The question here is at which thickness of a film with (010) faces the electron affinity of MgSiN2 (Pna2_1) reaches 2.73 eV, within 0.01 eV, and we answer it with rev-vdW-DF2 calculations in CP2K. The crystal structures were relaxed beforehand with r2SCAN, and these calculations start from those structures. We're limited here, because the only settings available for a run are 6.5, 9.7, 12.9 and 16.2 Å.

Our opening run at 12.9 Å yields 2.77 eV. We're too high, and we need a second point to see the trend, so we run at 6.5 Å. The result is 3.04 eV. The last step moved us away from the target, so the next run is at 16.2 Å, on the other side. It gives 2.74 eV. That is within the tolerance of the target, so the search stops here.